**Screening of crystals that contain niobium for a given density**

Among 10 crystals that contain niobium, a crystal with a density of 8.829 g/cm³, within 0.200 g/cm³, is sought. Candidates are calculated one after another with PBEsol, using SIESTA 5.4.2.

For all candidates, the mean atomic mass is available beforehand, as listed below.

\begin{tabular}{lrr}
\hline
candidate & structure & mean atomic mass (u) \\
\hline
Nb4Co7Cu & P2/m & 71 \\
TaNbAgMo3 & Cmm2 & 112 \\
TaNbTl6Se8 & P-43m & 133 \\
NbMo7N8 & P3m1 & 55 \\
TiNbN2 & P-6m2 & 42 \\
NbMn2 & P6\_3/mmc & 68 \\
TaNbSiC & R3m & 78 \\
ScNbSi4 & F222 & 42 \\
Nb2AsC & P6\_3/mmc & 68 \\
Nb2W2Mo & Cm & 130 \\
\hline
\end{tabular}

The choice of the next candidate is guided by earlier results for crystals that contain niobium, in which a higher mean atomic mass is mostly accompanied by a higher density. The first crystal taken up is Nb4Co7Cu, and its density is found to be 9.483 g/cm³. This is above the target, so a crystal with a lower mean atomic mass is taken next. The choice is NbMn2, whose mean atomic mass is 68 u, and it gives 8.827 g/cm³. This satisfies the tolerance, so the crystal is the one sought. The search required two runs in total.